**A search by density of states near the Fermi level among crystals of space group P-6m2 that contain tin**

Target: a density of states near the Fermi level of 0.39 states/eV per atom, within 0.02 states/eV per atom. Candidates: 9 crystals of space group P-6m2 that contain tin. Method: PBEsol in VASP 6.6.1, one calculation at a time. A relaxation with PBE preceded these calculations.

Known beforehand: the mean atomic mass of every candidate.

| candidate | mean atomic mass (u) |
|---|---|
| Fe3W3Sn2 | 119.56 |
| InAg2Sn | 112.32 |
| GaFe6Sn | 65.44 |
| Fe3Mo3Sn2 | 86.60 |
| CdCu2Sn | 89.55 |
| Cr3Fe3Sn2 | 70.12 |
| Mn6SnBi | 82.16 |
| V3Fe3Sn2 | 69.72 |
| GeSn | 95.67 |

In crystals of space group P-6m2 that contain tin, the density of states near the Fermi level is mostly lower where the mean atomic mass is higher. Earlier results show this, and we use it to choose.

Mn6SnBi is calculated first. It gives 0.88 states/eV per atom. The result is above the target. So the next pick is InAg2Sn, with a higher mean atomic mass of 112.32 u. It gives 0.40 states/eV per atom. InAg2Sn gives 0.40 states/eV per atom. This meets the target of 0.39 states/eV per atom. The search took two runs.